This section determines the share of Nb replaced by W at which Nb (bcc) has a lattice parameter a of 3.152 Å, within 0.006 Å, using PET-OMAD-S in UPET 0.3.1. For this search, the permitted settings are 0, 25, 50, 75 and 100 % and no others.

The search begins at 25 %, which gives 3.240 Å. With the value above the target and only one run so far, a second run at 75 % is needed. It yields 3.181 Å. The last two runs, joined by a straight line, point to about 100 %. Taking the nearest setting, 100 %, gives 3.155 Å. Since the result falls within the tolerance of the target, the search ends.